# Finding the biaxial strain in the (010) plane that gives ZrTiH2 (Pmmm) the wanted mean nearest-neighbour distance

Our goal here: a mean nearest-neighbour distance of 1.949 Å for ZrTiH2 (Pmmm), within 0.002 Å, by choosing the right biaxial strain in the (010) plane. All runs are done with PBE in ABINIT 10.8.3. The available settings are -2, -1, 0, +1 and +2 %. Nothing in between can be computed.

Starting at 0 %, we obtain 1.928 Å. The result so far is too low. Since stretching a crystal usually moves its atoms apart, the next run uses +1 %, which gives 1.938 Å. Drawing a straight line through the last two results, the target lies near +2.1 %. The nearest available setting, +2 %, gives 1.948 Å. That falls within the tolerance, so the search is finished.